We search 11 crystals of 5 elements for a mean nearest-neighbour distance of 2.6911 Å, within 0.0400 Å. Candidates are calculated one by one with LDA in CP2K 2026.2. The table gives the known mean atomic mass of each candidate.

| candidate | structure | mean atomic mass (u) |
|---|---|---|
| Sc2SbAsTe2Se4 | Pm | 86 |
| ScAlGaInAs4 | Pm | 70 |
| CaMgSiCO6 | R3 | 20 |
| ScAlGaInN4 | Pm | 39 |
| AlGa3InAsP4 | Cm | 55 |
| Zn2CdHgSeS3 | Pm | 77 |
| Ga2In6Te6SeS | P1 | 107 |
| CaMgAlAgS4 | I-4 | 41 |
| GaInBi4Sb2Te12 | Pm | 140 |
| ZnCuAgGeS4 | I-4 | 55 |
| MgAlGa3CdSe8 | R3m | 72 |

Earlier results on crystals of 5 elements show mean atomic mass and mean nearest-neighbour distance rising together in most cases. So a higher mean atomic mass points to a larger mean nearest-neighbour distance.

Starting with ScAlGaInN4, we obtain 1.9453 Å.

This lies below the target. We move to a higher mean atomic mass and pick Ga2In6Te6SeS (107 u). It gives 2.8636 Å.

A straight line through the last two results puts the target at a mean atomic mass of about 94 u. The closest remaining candidate is Sc2SbAsTe2Se4, at 86 u. It gives 2.7013 Å.

This crystal fits. No further candidate is needed.